We want to find, among 13 crystals of space group R-3m, a crystal with a minimum direct gap of 3.649 eV, allowing 0.100 eV either way. The minimum direct gap is calculated one candidate after another with HSE06@PBE in GPAW 26.7.0. We start from structures that had already been relaxed with PBEsol. The mean atomic mass is already known for every candidate and is listed in the table below.

```
candidate	mean atomic mass (u)
CdCN2	38
Hf3Sn3N8	72
BaCaC2O6	30
Sr2BN2Cl	42
KLaS2	61
NaBiS2	74
Na2IF	48
AlGaAu6F12	75
Cs4HfSnCl12	70
RbYS2	60
MgZnO2	30
CsLuS2	93
Sr2BrN	67
```

For crystals of space group R-3m, earlier results indicate that mean atomic mass and minimum direct gap mostly run against each other. A higher mean atomic mass tends to mean a smaller value of minimum direct gap, and we let this steer the search.

The search opens with AlGaAu6F12, whose minimum direct gap is 1.067 eV. Since the result is too low, we choose CdCN2, whose mean atomic mass of 38 u is lower. The calculation gives 3.595 eV. This is the crystal we were looking for, and it took two runs to find it.